# Finding a crystal among crystals that contain platinum that has the wanted longitudinal speed of sound

We looked for a crystal with a longitudinal speed of sound of 5.078 km/s, give or take 0.030 km/s, among 10 crystals that contain platinum. Candidates were calculated one by one with PET-OMat-S in UPET. The mean atomic mass is already known for every candidate and is listed below.

```
candidate          mean atomic mass (u)
CoPdPtRu (Pmmm)                   115.4
PtP2 (C2/c)                        85.7
Al3NiPtRh (P4mm)                   72.9
VPtSi (P-62m)                      91.4
Fe6CoPt (Amm2)                     73.6
Mn3Fe2Ni4Pt3 (Pm)                  91.4
Al3Pt5 (Cmmm)                     132.0
CoPt (P4/nmm)                     127.0
Co5Pt (P2/m)                       81.6
CoCuPt2 (R3m)                     128.2
```

The choice is guided by earlier results for crystals that contain platinum, where the longitudinal speed of sound is mostly lower when the mean atomic mass is higher. The search begins with Al3NiPtRh, at 5.271 km/s. The result is above the target, so the next candidate should have a higher mean atomic mass. PtP2, with 85.7 u, comes out at 5.082 km/s. So this is the crystal we were looking for.